The aim was to find the biaxial strain in the (111) plane that brings the density of Nb3Si (Pm-3n) to 7.38 g/cm³, within 0.02 g/cm³. The calculations used PET-OMat-S in UPET 0.3.1. The accessible settings are restricted to -2.4, -1.2, 0, +1.2 and +2.4 %.

At 0 %, the first calculation gave 7.56 g/cm³.

So far the result is too high. It is known that stretching a crystal usually lowers its density. The search therefore moves to +2.4 %. There the value is 7.37 g/cm³.

This lies within the tolerance of the target value. No further runs are needed.

Interpolating between the runs, exactly 7.38 g/cm³ would be reached at about +2.27 %.